### Finding the biaxial strain in the (010) plane that gives CuAu2Sn3 (Cm) a chosen mean nearest-neighbour distance

Using r2SCAN in VASP 6.6.1, we look for the biaxial strain in the (010) plane at which CuAu2Sn3 (Cm) reaches a mean nearest-neighbour distance of 2.65 Å, allowing a deviation of 0.01 Å. Runs exist for -3, -2, -1 and 0 % and for no other settings, so the question has to be answered on this grid.

The first run, at 0 %, gives 2.70 Å. As stretching a crystal usually moves its atoms apart, and the present value is too high, the search moves towards −2 %. With this setting we obtain 2.67 Å. Drawing a straight line through the last two results, we expect the target near −3.3 %. We run the closest available setting, −3 %, and obtain 2.65 Å. Since this lies within the tolerance, no further runs are needed. In total the search took three runs.